### Which biaxial strain in the (001) plane gives CsBr2F (P4/mmm) the volume per atom we want?

For CsBr2F (P4/mmm), which biaxial strain in the (001) plane gives a volume per atom of 34.30 Å³, within 0.10 Å³? I find out by running r2SCAN calculations in VASP. For this exercise, runs are possible at 0, +1, +2 and +3 % only.

The first calculation is at 0 %. It gives 33.41 Å³. With the value too low, I look at what we know: stretching a crystal usually gives it more volume. This points me to +1 %, and that run gives 34.02 Å³. I keep going the same way, to +3 %, since the last step was right but too short. It yields 35.28 Å³. The target lies between the results at +1 % and +3 %, so I try +2 %, which lies between them. It gives 34.64 Å³. No setting reaches the target within the tolerance. The neighbouring settings +1 % and +2 % give results on either side of 34.30 Å³, but neither is close enough. The closest is +1 %, with 34.02 Å³. A straight line between the two results reaches 34.30 Å³ at about +1.5 %.

I summarize the runs described so far in this table, keeping the order in which they were done.

```
strain (%)	volume per atom (Å³)
0	33.41
1	34.02
3	35.28
2	34.64
```